Task: which of 11 crystals that contain tin has a maximum zone-centre phonon frequency without LO shift of 203.09 cm⁻¹, within 20.00 cm⁻¹? We calculate the maximum zone-centre phonon frequency without LO shift with PET-MAD-S 1.6 in UPET 0.3.1, one candidate at a time.

Earlier calculations provide one more number per candidate, the mean nearest-neighbour distance. See the table.

| candidate | structure | mean nearest-neighbour distance (Å) |
|---|---|---|
| Lu6ZnSnC2 | P4/mmm | 2.5347 |
| Ti4PdPt3Sn4 | P-43m | 2.6676 |
| NbTlSn2 | P6_3mc | 3.0490 |
| CdHg2SnS4 | Pmmm | 2.7557 |
| SnPbO3 | Amm2 | 2.1059 |
| Si2Ge3SnN8 | C2 | 1.7771 |
| LiCdPdSn | F-43m | 2.8323 |
| Zr3Sn3N8 | Imm2 | 2.1160 |
| Mg2CuSn | F-43m | 2.9087 |
| CuAu3Sn4 | P2/m | 2.7431 |
| Li6WSnS8 | P-42m | 2.3654 |

This rule holds for crystals that contain tin in earlier results: if the mean nearest-neighbour distance is larger, the maximum zone-centre phonon frequency without LO shift is mostly lower. It guides the search.

We start with Zr3Sn3N8. Its maximum zone-centre phonon frequency without LO shift comes out as 793.40 cm⁻¹. This is too high. So we pick a crystal with a larger mean nearest-neighbour distance: NbTlSn2, with 3.0490 Å. It gives 199.35 cm⁻¹. This matches the target of 203.09 cm⁻¹. The search ends here.